The target is a Fermi velocity of 12.495 ×10⁵ m/s for LiHg (CsCl type). A deviation of up to 0.007 ×10⁵ m/s is acceptable. We change the strain along [110] under uniaxial stress and calculate with PBE in SIESTA. Only the following settings can be chosen for a run: -1.5, -0.75, 0, +0.75 and +1.5 %.

Let us start with 0 %. The result is 12.559 ×10⁵ m/s.
The target is lower than this. With only one run, the direction is unknown. So we also calculate at +1.5 %, which yields 12.498 ×10⁵ m/s.
We have hit the target within the tolerance. The search is over.